### Strain along [110] under uniaxial stress required for a target mean nearest-neighbour distance in AlNi (CsCl type)

At which strain along [110] under uniaxial stress does AlNi (CsCl type) have a mean nearest-neighbour distance of 2.4406 Å, within 0.0008 Å? This is determined with EAM calculations in LAMMPS. Permitted settings for the runs are -2.4, -1.6, -0.8 and 0 %. Intermediate values are not available.

The first run, at 0 %, gives 2.4526 Å. The current value is too high, and stretching a crystal usually moves its atoms apart. The search therefore moves to -1.6 %. The result there is 2.4412 Å. With this result inside the tolerance, the search ends. It took two runs.